# Matching a surface energy specification within films with (11-20) faces that contain arsenic

Target: a surface energy of 0.43 J/m², within 0.01 J/m², among 12 films with (11-20) faces that contain arsenic. Each candidate is calculated in turn with SevenNet-l3i5 in SevenNet 0.13.0. Earlier calculations give the mean nearest-neighbour distance for every candidate, as listed below.

| candidate | crystal structure | film | mean nearest-neighbour distance (Å) |
|---|---|---|---|
| AlGa4AsP4(11-20) | R3m | 5.8 Å | 2.36 |
| GaIn2As3(11-20) | P3m1 | 8.4 Å | 2.57 |
| Ga2SbAs(11-20) | P3m1 | 4.2 Å | 2.46 |
| GaIn4As4P(11-20) | R3m | 6.3 Å | 2.58 |
| GaAlAs2(11-20) | R3m | 6.0 Å | 2.46 |
| Al3AsP2(11-20) | P3m1 | 3.9 Å | 2.34 |
| In2AsP(11-20) | R3m | 6.3 Å | 2.60 |
| Al2Ga3As4P(11-20) | R3m | 8.1 Å | 2.43 |
| AlGa2In2As5(11-20) | R3m | 6.3 Å | 2.51 |
| AlGa2As2P(11-20) | P3m1 | 6.0 Å | 2.41 |
| Al4AsP3(11-20) | R3m | 5.9 Å | 2.36 |
| Al5AsP4(11-20) | R3m | 3.9 Å | 2.34 |

Earlier results for films with (11-20) faces that contain arsenic show that those with a larger mean nearest-neighbour distance mostly have a lower surface energy. This guides the choice of candidates.

Starting with Al2Ga3As4P(11-20) gives a surface energy of 0.63 J/m². Next, GaIn2As3(11-20), picked for its larger mean nearest-neighbour distance of 2.57 Å because the last value was too high. It returns 0.42 J/m². The crystal meets the requirement, so no further candidates are checked. Total: two runs.